This search concerns Zn2HgTe3 (P1) and its mean nearest-neighbour distance. The target is 2.6859 Å, with a tolerance of 0.0010 Å. The setting to vary is the strain along [001] under uniaxial stress, and the runs use HSE06 in the unnamed plane-wave code. Runs can be carried out at -2.4, -1.2, 0 and +1.2 % and at no other settings.

At 0 %, the first run gives 2.6951 Å. The current value is too high. From physics, stretching a crystal usually moves its atoms apart. The search therefore moves to -1.2 %. This run gives 2.6854 Å. This value is close enough to 2.6859 Å. The search ends after two runs.